# Selection by formation energy within a set of crystals that contain iridium

We look for a crystal among 14 crystals that contain iridium whose formation energy is 0.344 eV/atom, to within 0.060 eV/atom. Each candidate is calculated in turn, using SevenNet-0 in SevenNet.

The known mean atomic mass of each candidate is given in the following table.

| candidate | structure | mean atomic mass (u) |
|---|---|---|
| TiIr2RuO8 | Cmm2 | 55.1 |
| Ir3Ru | Imm2 | 169.4 |
| Al8CuPtIr2 | C222 | 71.6 |
| ScIrSi3 | I4mm | 64.3 |
| LaIrSi3 | I4mm | 83.1 |
| NiAgIr2 | P4mm | 137.8 |
| CoNi2IrSi8 | Cm | 49.4 |
| NiCu2Ir | Cm | 94.5 |
| Ba2Sr2RhIrO8 | Amm2 | 62.4 |
| PtIrWMo | Pmm2 | 166.8 |
| IrSe2 | rutile | 116.7 |
| CuIr2 | I4/mcm | 149.3 |
| TiIr3O8 | P2/m | 62.7 |
| Ti3Ir3Si2Ge | P-6 | 94.3 |

Earlier results for crystals that contain iridium show that those with a higher mean atomic mass mostly have a higher formation energy. This trend guides the choice of candidates. First, NiAgIr2 is calculated. The result is 0.227 eV/atom. This is too low. A crystal with a higher mean atomic mass is next: CuIr2, with 149.3 u. It gives 0.334 eV/atom. This crystal fulfils the target of 0.344 eV/atom. The search is complete.